The goal is to find, among 8 crystals of two elements, one with a volume per atom of 14.54 Å³ to within 0.70 Å³. We compute the volume per atom candidate by candidate, using PBE in VASP. Here is the mean atomic mass of each candidate, which is already known:

```
candidate,mean atomic mass (u)
NaRh (Cmmm),62.95
Al4C (P1),23.99
SrI3 (Cu3Au type),117.08
Pr2B (cubic Laves),97.54
Nd4S (Im-3m),121.80
Zn2Cl3 (P-3m1),47.42
Cd2O (P-3m1),80.27
SrB2 (P6/mmm),36.41
```

So for crystals of two elements, earlier results say the mean atomic mass and the volume per atom mostly rise together. A higher mean atomic mass tends to mean a larger volume per atom, and we pick on that basis.

The first candidate is Nd4S, and it gives 31.45 Å³. The result exceeds the target, and the search turns to a lower mean atomic mass. The choice is Zn2Cl3, at 47.42 u, which yields 22.62 Å³. That is too high, so a crystal with a lower mean atomic mass comes next: Al4C, with a mean atomic mass of 23.99 u. It gives 14.43 Å³. That matches 14.54 Å³, so the search ends here after three runs.